The aim is to find the pressure at which the lattice parameter a of SrTiN2 (P4/nmm) reaches 3.868 Å, within 0.008 Å. This is determined by calculations with MACE-MPA-0+D3(BJ) in MACE. Calculations are available only at the following settings: 0, 5, 10, 15 and 20 GPa.

A first calculation at 10 GPa gives 3.784 Å. It is known that pressure usually shortens the lattice parameters. As the value was too low, the search moved to 5 GPa, and the result was 3.826 Å. The linear estimate from the last two runs is about 0.0 GPa. The run is made at 0 GPa, the nearest available setting, and gives 3.873 Å. The deviation from the target is within the tolerance. The search therefore ends.